**Strain along [100] under uniaxial stress required for a given volume per atom of TaW (Cmmm)**

At which strain along [100] under uniaxial stress does TaW (Cmmm) attain a volume per atom of 16.60 Å³, within 0.01 Å³? The question was addressed by a series of PET-OMAD-S calculations in UPET. Only the settings -3, -1.5, 0, +1.5 and +3 % can be used for the runs.

The first setting tested was 0 %, giving 16.53 Å³. Because stretching a crystal usually gives it more volume, a result that is too low indicates on which side the next setting lies. +1.5 % was therefore run, giving 16.60 Å³. With this result inside the tolerance, the search was concluded after two runs.